At which biaxial strain in the (0001) plane does the minimum direct gap of GeSn2Se6 (P-31m) come to 0.604 eV, within 0.020 eV? This is answered with calculations using PBEsol+D3 in GPAW. The calculations used crystal structures that had been relaxed beforehand with r2SCAN+D3(BJ). The choice is limited to -1.2, 0, +1.2 and +2.4 %, because runs were possible only at these settings.

We start at 0 %, which gives 0.697 eV. Too high so far, and with only one run the direction is not known. A second run at -1.2 % gives 0.738 eV. A linear estimate from the last two runs puts the target at about +2.7 %, so the next run is at +2.4 %, the nearest setting available. It gives 0.351 eV. Since the results at 0 % and +2.4 % are on opposite sides of the target, +1.2 % is tried next and gives 0.607 eV. This meets the target within the tolerance, which ended the search.